The task is to find the pressure at which Se2C (Pa-3) has a band gap of 1.7 eV, within 0.1 eV. Calculations with LDA in SIESTA 5.4.2 provide the answer. The crystal structures were relaxed with r2SCAN+rVV10 before these calculations. For this task, you pick your runs from 0, 1.5, 3 and 6 GPa and from nothing else.

You start at 0 GPa and obtain 2.5 eV. The first value is too high, and the setting behind it already lies at the edge of the range. The remaining candidates all lie on one side, and 3 GPa comes next. It yields 2.0 eV. Drawing a straight line through the last two results puts the target near 4.8 GPa. The run at 6 GPa, the nearest setting, gives 1.7 eV. That meets the target within the tolerance. The search ends here, after three runs.